## Finding the share of Nb replaced by Ta that gives Nb (bcc) the wanted bulk modulus

Which share of Nb replaced by Ta gives Nb (bcc) a bulk modulus of 191.7 GPa, within 1.0 GPa? Calculations with PBEsol in CP2K settle this. Only 0, 25, 50, 75 and 100 % are available as settings for the runs.

We start at 75 % and get 199.4 GPa. The value is too high. With only one run we cannot tell the direction, so a second run at 25 % follows and gives 187.2 GPa. A straight line through the last two points meets the target at roughly 43 %. At 50 %, the nearest setting, we get 192.0 GPa. This meets the target of 191.7 GPa within the tolerance, which ends the search after three runs.